Finding the right elastic constant C11 among crystals with the Heusler structure

Among 13 crystals with the Heusler structure, one was sought with an elastic constant C11 of 249 GPa, within 6 GPa. The PET-OMAD-S calculations, run in UPET 0.3.1, took one candidate at a time. Earlier calculations had already given the mean nearest-neighbour distance of each candidate, as listed below.

| candidate | mean nearest-neighbour distance (Å) |
|---|---|
| TaCuRu2 | 2.6261 |
| TiInAg2 | 2.8326 |
| AgPd2Bi | 2.8391 |
| TiTaNb2 | 2.8185 |
| TiInCu2 | 2.6688 |
| TiInAu2 | 2.8394 |
| AlGaCo2 | 2.4508 |
| ScInAg2 | 2.8908 |
| LiCd2Pt | 2.7904 |
| HfAlCu2 | 2.6577 |
| ScZn2Au | 2.7349 |
| HfNi2Sn | 2.6855 |
| ZrInNi2 | 2.6981 |

Among crystals with the Heusler structure, a larger mean nearest-neighbour distance had mostly gone together with a lower elastic constant C11 in earlier results. The search made use of this.

1. The search began with TiInCu2, which gave 148 GPa.
2. Since the value was below the target, AlGaCo2 was tried next, with a smaller mean nearest-neighbour distance of 2.4508 Å. The result was 247 GPa.

With that result, the search had found its crystal after two runs.